The question for this part of the work was which of 8 crystals of space group Cm that contain selenium reaches a band gap of 0.57 eV, within 0.02 eV. We answered it with PBE+D3 calculations in GPAW 26.7.0, one candidate after another. Before these calculations, the crystal structures had been relaxed with PBE+D3(BJ).

The mean atomic mass of every candidate is already known and is listed in the table below.

| candidate | mean atomic mass (u) |
|---|---|
| GaIn2Se3 | 89.38 |
| In6Se5S | 92.99 |
| Ga3InSe4 | 79.98 |
| Ga6Se5S | 70.44 |
| Al6Se5S | 49.07 |
| Al2GaInSe6 | 71.23 |
| InSb3Te5Se | 119.71 |
| SnSeS | 76.58 |

The selection was guided by the trend seen earlier for crystals of space group Cm that contain selenium, in which a higher mean atomic mass mostly comes with a smaller band gap. A first calculation, for In6Se5S, yielded a band gap of 0.39 eV. This is too low, so we turned next to a crystal with a lower mean atomic mass, namely Ga3InSe4, whose mean atomic mass is 79.98 u. It gave 0.58 eV. With this result the sought crystal had been found, and no further candidates were examined.